**Searching crystals of space group Cm for a target shear modulus**

The aim is to identify one of 8 crystals of space group Cm with a shear modulus of 20 GPa, accurate to 1 GPa, and PBE+D3(BJ) calculations in the unnamed plane-wave code are carried out candidate by candidate.

Earlier calculations provide the volume per atom for every candidate, as summarised below.

| candidate | volume per atom (Å³) |
|---|---|
| Mo3Se2S4 | 18.009 |
| P4Se5S | 20.612 |
| WMo3S8 | 17.261 |
| WMoTe4 | 24.394 |
| Al2GaInTeSe3 | 27.101 |
| Nb2Se3SBr4 | 24.736 |
| Be2I3Br | 31.968 |
| TaSn2SeS5 | 22.910 |

The choice of candidates was guided by earlier results for crystals of space group Cm, in which a larger volume per atom is mostly accompanied by a lower shear modulus.

The first candidate is P4Se5S, whose shear modulus comes out as 26 GPa. Too high a result leads next to TaSn2SeS5, whose volume per atom of 22.910 Å³ is larger, and the calculation gives 20 GPa. The crystal thus satisfies the requirement, and the search concluded after two runs.